At which number of layers does the minimum direct gap of GeS (Pnma) reach 2.49 eV, within 0.03 eV? We answer this with HSE06@PBE calculations in GPAW 26.7.0. Before these calculations, all structures were relaxed with a different method, rev-vdW-DF2. Calculations can be done at 1, 2, 3 and 4 layers only, which sets the resolution of the answer.

A first run at 3 layers yields 1.99 eV. This is too low, and one run does not show which way to go. A second run at 4 layers gives 1.95 eV. Wrong direction: the next run goes to 2 layers, on the opposite side, and yields 2.11 eV. The change was in the right direction but too small. The next run, at 1 layer, yields 2.48 eV. This is within the tolerance, so the search stops here.